At which pressure does the lattice parameter c of Be4Te3Se (P-4m2) reach 10.80 Å, give or take 0.01 Å? Calculations with mBEEF in VASP 6.6.1 can answer that. The possible settings are 0, 2, 4 and 6 GPa. Runs at other values are not an option.

We start at 0 GPa and get 11.01 Å. Physics gives a clear hint here, since pressure usually shortens the lattice parameters. As the value so far is too high, the next step is 2 GPa, which yields 10.90 Å.

The last two runs, joined by a straight line, reach the target at roughly 3.8 GPa. So the next run is at 4 GPa, the nearest setting available, giving 10.80 Å. This is close enough to the target of 10.80 Å, and the search stops.